Using r2SCAN+D3(BJ)-ATM in the unnamed plane-wave code, the minimum direct gap of 11 crystals that contain zinc is calculated one at a time until one comes to 3.03 eV, within 0.10 eV. For reference, these are the volumes per atom of the candidates, known from earlier calculations:

| candidate | volume per atom (Å³) |
|---|---|
| MgZnSe2 (Pmc2_1) | 24.2 |
| Zn2SeS (P3m1) | 20.9 |
| SrCaZn4P4 (C2/m) | 19.5 |
| ZnH2O2 (P-3m1) | 8.0 |
| MgZn2Cd3O6 (P31m) | 13.8 |
| ZnS (P6_3mc) | 19.4 |
| ZnAg2SnS4 (Pmn2_1) | 22.7 |
| MgZnO2 (Pmc2_1) | 11.7 |
| Zn3CdS4 (P-43m) | 20.7 |
| CaZnC2O6 (R-3) | 10.6 |
| ZnH10C10N2F4 (P2_1/c) | 9.5 |

For crystals that contain zinc, earlier results suggest that the volume per atom and the minimum direct gap mostly move in opposite directions: a larger volume per atom tends to mean a smaller minimum direct gap. I chose the candidates with this in mind.

The first candidate was Zn2SeS, with a minimum direct gap of 2.10 eV. That is too low, so the next candidate has a smaller volume per atom: ZnS, with 19.4 Å³. It gave 2.77 eV. Too low, so the search moved to a smaller volume per atom. The next candidate, MgZn2Cd3O6 with 13.8 Å³, gave 0.77 eV. Against the rule of thumb, MgZn2Cd3O6 took the result further from the target. So the volume per atom is only part of the picture, and the search continues. Since the result is below the target, I moved to a smaller volume per atom and took ZnH2O2 (8.0 Å³), which gave 3.43 eV. From the two latest results, a straight line suggests a volume per atom of roughly 8.9 Å³. Among the remaining candidates, ZnH10C10N2F4 is closest with 9.5 Å³. Its result was 3.02 eV. Since that is close enough to 3.03 eV, this crystal is the one the search was meant to find, and the search ends after five runs.